**Maximum zone-centre phonon frequency without LO shift among crystals that contain bromine**

Calculations with PET-OMAD-S+D3(BJ) in UPET 0.3.1, done one candidate at a time, are used to find which of 12 crystals that contain bromine has a maximum zone-centre phonon frequency without LO shift of 170.2 cm⁻¹ within 10.0 cm⁻¹.

The table lists the volume per atom for each candidate, known from earlier calculations.

<table>
<tr><th>candidate</th><th>structure</th><th>volume per atom (Å³)</th></tr>
<tr><td>Ca2BrCl3</td><td>P-6m2</td><td>33.09</td></tr>
<tr><td>InBr</td><td>Cmcm</td><td>28.58</td></tr>
<tr><td>CsPbIBr2</td><td>Amm2</td><td>41.61</td></tr>
<tr><td>Cs2Sn2Br3Cl3</td><td>P4mm</td><td>34.42</td></tr>
<tr><td>SnBr2F2</td><td>Cmmm</td><td>26.63</td></tr>
<tr><td>Sr2IBr3</td><td>P-6m2</td><td>45.73</td></tr>
<tr><td>Zn2BrCl3</td><td>P-6m2</td><td>23.68</td></tr>
<tr><td>Rb2GeSnBr6</td><td>P4/mmm</td><td>33.59</td></tr>
<tr><td>Zn2BrN</td><td>P3m1</td><td>16.78</td></tr>
<tr><td>WPBr</td><td>R3m</td><td>18.06</td></tr>
<tr><td>Zn2PBr</td><td>R3m</td><td>21.96</td></tr>
<tr><td>Cd2BrCl3</td><td>P-6m2</td><td>29.13</td></tr>
</table>

Earlier results for crystals that contain bromine show that those with a larger volume per atom mostly have a lower maximum zone-centre phonon frequency without LO shift. This guides the choice among the candidates.

Starting with Ca2BrCl3 gives 306.7 cm⁻¹. Too high a value calls for a larger volume per atom. The candidate CsPbIBr2, with 41.61 Å³, is calculated next and gives 166.0 cm⁻¹. The search ends here, since this crystal meets the target of 170.2 cm⁻¹.